You wanted to know which of the 10 crystals of three elements has a minimum direct gap of 1.5 eV, within 0.1 eV. Since the minimum direct gap has to be calculated for one candidate at a time, I ran them one after another with vdW-DF-C09 in SIESTA. I should add that the structures used here had already been relaxed with r2SCAN+D3(BJ). For every candidate the mean atomic mass was already available, as the table below shows.

| candidate | mean atomic mass (u) |
|---|---|
| ZrHf4Se10 (C2/m) | 106.33 |
| TiPtS4 (P2/m) | 61.86 |
| AlB7N8 (Cm) | 13.42 |
| Zr3TiSe8 (Pmm2) | 79.44 |
| AlB3N4 (Imm2) | 14.43 |
| Ga2SeS (R3m) | 62.62 |
| Sn2Se3S (P2/m) | 84.40 |
| Zr3Se2S4 (P-1) | 62.21 |
| WMo3S8 (Pmm2) | 60.68 |
| W2TeS3 (Pmc2_1) | 98.58 |

Among crystals of three elements, a higher mean atomic mass has mostly gone with a smaller minimum direct gap in earlier results, which helped decide which candidate to try. The first candidate was AlB7N8, with a minimum direct gap of 2.1 eV. This was too high, which called for a higher mean atomic mass. I chose WMo3S8 at 60.68 u, and the result was 1.5 eV. This is therefore the crystal the search was meant to find, reached after two runs.